Among 11 crystals that contain gallium, we seek one with a bulk modulus of 53.6 GPa within 4.0 GPa. The calculations use PET-OMat-S as implemented in UPET, one candidate at a time.

For each candidate, the mean nearest-neighbour distance is known from previous calculations. These values are shown below.

| candidate | structure | mean nearest-neighbour distance (Å) |
|---|---|---|
| Hf3Ga2W3 | R32 | 2.672 |
| LaGaNi2Si | I4mm | 2.506 |
| Sc5GaN6 | P-6m2 | 2.133 |
| Ga2InSb3 | P3m1 | 2.721 |
| Ga5AsP3N | Cm | 2.237 |
| Sr2Ca2LiGaAs4 | Cm | 2.740 |
| AlGaIn2SbAs3 | Pmm2 | 2.579 |
| Ga5PtW2 | P4/mmm | 2.722 |
| Li2ScGaO4 | C2/m | 2.063 |
| AlGa4Sb5 | Imm2 | 2.691 |
| Al2GaAs2P | Cm | 2.420 |

In earlier results for crystals that contain gallium, a larger mean nearest-neighbour distance usually accompanies a lower bulk modulus. Candidates are chosen with this in mind.

The search begins with Ga5AsP3N. Its bulk modulus is 79.0 GPa. This exceeds the target. The next candidate has a larger mean nearest-neighbour distance. We choose Al2GaAs2P, with 2.420 Å, which yields 69.3 GPa. A straight line through the last two results puts the target at a mean nearest-neighbour distance of about 2.716 Å. Among the remaining candidates, Ga2InSb3 comes nearest, at 2.721 Å. It gives 39.9 GPa. We draw a straight line through the last two results. It places the target near a mean nearest-neighbour distance of 2.581 Å. The nearest remaining candidate, AlGaIn2SbAs3 at 2.579 Å, gives 50.9 GPa. This lies within the tolerance, so this crystal is the one looked for.